**Searching crystals of three elements for a target bulk modulus**

Among 9 crystals of three elements, we seek one whose bulk modulus is 75 GPa, within 5 GPa. Calculations with PET-MAD-S 1.6 in UPET check the candidates one at a time.

Past calculations have worked out the mean nearest-neighbour distance for each of these crystals. The table below collects them.

<table>
<tr><th>candidate</th><th>mean nearest-neighbour distance (Å)</th></tr>
<tr><td>Al6Sb5As (Cm)</td><td>2.609</td></tr>
<tr><td>Zr4AlN3 (P6_3/mmc)</td><td>2.368</td></tr>
<tr><td>Si2PbN4 (R3m)</td><td>1.866</td></tr>
<tr><td>MoGeC2 (R3m)</td><td>1.995</td></tr>
<tr><td>ZnPbSe2 (R-3m)</td><td>2.795</td></tr>
<tr><td>AlGa4Bi5 (I-4)</td><td>2.753</td></tr>
<tr><td>Bi2TeO2 (I4/mmm)</td><td>2.559</td></tr>
<tr><td>WMoB4 (P-3m1)</td><td>1.938</td></tr>
<tr><td>Si8GeC3 (Cm)</td><td>1.948</td></tr>
</table>

For crystals of three elements, earlier results point one way. When the mean nearest-neighbour distance is larger, the bulk modulus is mostly lower. That helps decide which candidate to try.

We start with AlGa4Bi5. The result is 41 GPa. Too low. Bi2TeO2 has a smaller mean nearest-neighbour distance, namely 2.559 Å, so it comes next. It gives 72 GPa. That matches the target of 75 GPa. The search ends here, after two runs.